### Finding the strain along [0001] under uniaxial stress that gives Ag3AuS2 (R32) a wanted density

Using LDA in Quantum ESPRESSO, we calculate the density of Ag3AuS2 (R32) at several values of the strain along [0001] under uniaxial stress until it reaches 7.47 g/cm³, within 0.01 g/cm³. Here the available settings are -0.8, 0, +0.8 and +1.6 %, and results exist for no others.

The first run, at 0 %, gives 7.44 g/cm³. As the value we have is too low, we use the fact that stretching a crystal usually lowers its density to decide where to go next. This points to -0.8 %, for which the calculation gives 7.47 g/cm³. This is within the tolerance, so the search ends here after two runs.